Screening crystals that contain germanium for a wanted minimum direct gap

Among 11 crystals that contain germanium, one with a minimum direct gap of 0.63 eV (tolerance 0.10 eV) is sought. Each candidate is calculated in turn with PBE+D3 in Quantum ESPRESSO. All structures had been relaxed with PBE first. Already available for all candidates is the mean atomic mass:

| candidate | mean atomic mass (u) |
|---|---|
| SiGeO4 (P2_1) | 27.45 |
| SiGeO4 (P2_1/c) | 27.45 |
| Mg2GeSnO6 (R3) | 33.59 |
| SiGe5N8 (I-4) | 35.95 |
| Si2GeN4 (Cc) | 26.40 |
| SiGeO4 (Cmmm) | 27.45 |
| GeSnO4 (Pmn2_1) | 42.56 |
| Mg4SiGe (R-3m) | 32.99 |
| Ge2N2O (Cmc2_1) | 37.85 |
| Si2Ge3PbN8 (Pm) | 42.38 |
| GeSnO4 (I-4) | 42.56 |

Earlier results for crystals that contain germanium show that those with a higher mean atomic mass mostly have a smaller minimum direct gap. This guides the choice.

The first candidate is SiGeO4 (P2_1/c), with a minimum direct gap of 2.70 eV. To come down, the search turns to a higher mean atomic mass: Ge2N2O (mean atomic mass 37.85 u) yields 2.64 eV. Above the target, so a higher mean atomic mass is needed: GeSnO4 (Pmn2_1), at 42.56 u, gives 0.70 eV. So this crystal is the one sought.